The biaxial strain in the (100) plane required for a given volume per atom of AlAgTe2 (I-42d)

The volume per atom of AlAgTe2 (I-42d) depends on the biaxial strain in the (100) plane. The setting at which it reaches 29.64 Å³, within 0.07 Å³, is located here by calculations with PET-MAD-S 1.6+D3(BJ) in UPET 0.3.1. The available settings are restricted to -3, -1.5, 0, +1.5 and +3 %, and no intermediate values can be computed.

The first run, at 0 %, gives 30.13 Å³. The value obtained so far is too high. Since stretching a crystal usually gives it more volume, the next run is made at -3 %, which gives 29.44 Å³. A straight line through the last two runs reaches the target at about -2.1 %. The nearest available setting is -1.5 %, which gives 29.79 Å³. The search ends without a setting that satisfies the tolerance. The closest result, 29.79 Å³, belongs to -1.5 %. The target of 29.64 Å³ lies between the results for -3 % and -1.5 %, and a straight line between them meets it at about -2.1 %.